Finding the share of Y replaced by Mg at which YB2 (P6/mmm) reaches a given volume per atom

Search for the share of Y replaced by Mg that brings the volume per atom of YB2 (P6/mmm) to 11.77 Å³, within 0.10 Å³, using PBEsol calculations in VASP 6.6.1. Only 0, 33.3, 66.7 and 100 % can be run, and nothing else is available.

Starting at 66.7 % gives 10.39 Å³. Since the value is too low and one run cannot show the trend, a run at 100 % follows. It gives 9.48 Å³. Since the last step went away from the target, the next run is at 33.3 %, on the other side. It gives 11.14 Å³. The last two runs, joined by a straight line, meet the target at roughly 8 %. Using 0 %, the nearest available, gives 11.82 Å³. That meets the target of 11.77 Å³ within tolerance. No further runs needed.